Which of 12 bismuth vacancies has a defect formation energy of 4.3 eV, within 0.1 eV? I calculate the defect formation energy one candidate at a time with MACE-MPA-0+D3(BJ) in MACE 0.3.16.

I start from the outward shifts of the neighbours of the candidates, which earlier calculations provide:

\begin{tabular}{lrrr}
\hline
candidate & crystal structure & defect & mean outward shift of neighbours (Å) \\
\hline
Bi2SeO2 & I4/mmm & Bi vacancy, cell of 24 atoms & 0.2 \\
BiSI & Pnma & Bi vacancy, cell of 23 atoms & -0.9 \\
BiTe & P-3m1 & Bi vacancy (site 2 of 3), cell of 35 atoms & 0.0 \\
BiTeI & P3m1 & Bi vacancy, cell of 26 atoms & 0.0 \\
NaLaBiI & P4/mmm & Bi vacancy, cell of 31 atoms & 0.1 \\
BiCl & C2/m & Bi vacancy (3-fold site), cell of 23 atoms & -0.3 \\
Bi6Te5Se & P3m1 & Bi vacancy (site 6 of 6), cell of 35 atoms & -0.4 \\
InBi4SbTe9 & P1 & Bi vacancy (site 4 of 4), cell of 29 atoms & 0.0 \\
YPtBi & half-Heusler & Bi vacancy, cell of 23 atoms & 0.0 \\
Bi4Te3S3 & C2/m & Bi vacancy (site 1 of 2), cell of 29 atoms & 0.0 \\
Bi4Te3Se3 & Pm & Bi vacancy (site 3 of 8), cell of 39 atoms & 0.1 \\
Sc2BiClO4 & P4/mmm & Bi vacancy, cell of 31 atoms & 0.2 \\
\hline
\end{tabular}

Among bismuth vacancies, a larger outward shift of the neighbours has mostly gone with a higher defect formation energy in earlier results. This guides which candidate I try next.

First, the Bi vacancy in Bi4Te3Se3: 2.2 eV. Since the value falls short, I move to a larger outward shift of the neighbours and choose the Bi vacancy in Bi2SeO2 (0.2 Å). The result is 4.3 eV. It matches the target of 4.3 eV, and I stop after two runs.